Which of 9 crystals that contain nickel has a maximum zone-centre phonon frequency without LO shift of 466.11 cm⁻¹, within 10.00 cm⁻¹? We calculate the maximum zone-centre phonon frequency without LO shift with RPBE in SIESTA 5.4.2, one candidate at a time. First, the volume per atom of every candidate. Earlier calculations give these values:

| candidate | volume per atom (Å³) |
|---|---|
| NiPtRu2 (P4/mmm) | 13.9 |
| Ni2AgSn (F-43m) | 15.8 |
| HfNiSi (half-Heusler) | 16.5 |
| Al4NiPt (I422) | 15.5 |
| Al2Ni (Immm) | 13.6 |
| NiF2 (rutile) | 12.2 |
| SrNi2As2 (I4/mmm) | 19.4 |
| NiReSb (half-Heusler) | 17.5 |
| NiSi2 (fluorite) | 13.8 |

We can lean on earlier results for crystals that contain nickel. In those, crystals with a larger volume per atom mostly had a lower maximum zone-centre phonon frequency without LO shift. The choice follows this trend.

We start with Ni2AgSn. The result is 195.45 cm⁻¹.

We are below the target. So we look for a smaller volume per atom. NiF2, at 12.2 Å³, gives 468.57 cm⁻¹.

So the search ends here, after two runs. This is the crystal we wanted.